## Setting the transverse speed of sound of HfAlPd2 (Heusler) through the pressure

This section describes how I searched for the pressure at which the transverse speed of sound of HfAlPd2 (Heusler) equals 1.68 km/s within 0.02 km/s, with calculations at the PET-OMAD-S level in UPET 0.3.1. Only 0, 4, 8 and 16 GPa can be used as settings.

I started at 16 GPa, which gives 1.79 km/s. First run: an extreme setting, and the value is too high. There is nothing further out in that direction, so the search moves the other way. 8 GPa gives 1.67 km/s. This is within the tolerance of the target, so I stopped the search here. By interpolation between the runs, the value of exactly 1.68 km/s corresponds to roughly 8.67 GPa.